We search 16 crystals that contain hafnium for a maximum zone-centre phonon frequency without LO shift of 422.9 cm⁻¹, within 20.0 cm⁻¹, calculating one candidate at a time with SevenNet-l3i5 in SevenNet 0.13.0.

We know the mean nearest-neighbour distance of every candidate from earlier calculations. The table shows them.

```
candidate	structure	mean nearest-neighbour distance (Å)
ZrHfTi2N4	Pmmm	2.19
ZrHfGe2O8	P-4m2	1.96
Hf3NbO8	Pmm2	2.05
Hf2Ti2Si3Ge	Pm	2.55
ZrHf3Si8	Amm2	2.57
HfCoNiSi2	I-4m2	2.38
HfTiNb3Ru5	Pm	2.69
Hf2TaC3	P-3m1	2.28
Zr2Hf2CN2	R3m	2.28
SrHfI2	P-3m1	3.14
Ba2SrHf3O9	P4/mmm	2.26
HfWCN	P4/mmm	2.16
HfV2CN2	P3m1	2.12
Hf2RuN3	P-3m1	2.19
HfNiGe	half-Heusler	2.55
Hf3VO8	C2/m	2.02
```

For crystals that contain hafnium, earlier results tell us something useful: when the mean nearest-neighbour distance is larger, the maximum zone-centre phonon frequency without LO shift is mostly lower. So we let the mean nearest-neighbour distance steer the search. We try HfCoNiSi2 first and find 490.8 cm⁻¹. That is too high, so we pick a crystal with a larger mean nearest-neighbour distance: Hf2Ti2Si3Ge, at 2.55 Å, which gives 409.5 cm⁻¹. Here we find it: this is the crystal we are after.